**Finding a target band gap among crystals of space group Cmc2_1**

To find a crystal with a band gap of 2.033 eV, within 0.100 eV, candidates from a set of 14 crystals of space group Cmc2_1 are calculated one by one. The calculations use PBE in SIESTA. The table below lists the formation energy of each candidate, taken from earlier calculations.

```json
[
  {"candidate": "Y3ScO6", "formation energy (eV/atom)": -3.61},
  {"candidate": "K2SiO3", "formation energy (eV/atom)": -2.34},
  {"candidate": "MgCu2O3", "formation energy (eV/atom)": -1.19},
  {"candidate": "Sc2ZrSiO7", "formation energy (eV/atom)": -3.10},
  {"candidate": "Li2SiO3", "formation energy (eV/atom)": -2.50},
  {"candidate": "AlIn2N3", "formation energy (eV/atom)": -0.47},
  {"candidate": "NaCuO2", "formation energy (eV/atom)": -0.91},
  {"candidate": "MgCd2O3", "formation energy (eV/atom)": -1.69},
  {"candidate": "Ti2N2O", "formation energy (eV/atom)": -2.04},
  {"candidate": "Na2SiO3", "formation energy (eV/atom)": -2.34},
  {"candidate": "B3P2N", "formation energy (eV/atom)": -0.50},
  {"candidate": "LaAsO4", "formation energy (eV/atom)": -2.11},
  {"candidate": "Sc2ZrHfO7", "formation energy (eV/atom)": -3.34},
  {"candidate": "ScTaO4", "formation energy (eV/atom)": -3.22}
]
```

Within crystals of space group Cmc2_1, previous results show an opposite trend between the two properties: as the formation energy increases, the band gap mostly decreases. The next candidate is chosen with this in mind. MgCu2O3 is calculated first, with a result of 0.000 eV. To bring the result up, the search picks a crystal with a lower formation energy: Li2SiO3 (−2.50 eV/atom). It gives 5.024 eV. By a linear estimate from the last two results, the target corresponds to a formation energy near −1.72 eV/atom. The closest remaining candidate is MgCd2O3 (−1.69 eV/atom), which yields 0.412 eV. A linear estimate from the last two results places the target near a formation energy of −1.97 eV/atom. The closest remaining candidate is Ti2N2O, at −2.04 eV/atom. It gives 2.062 eV. This crystal fits the search, and no further candidates are needed.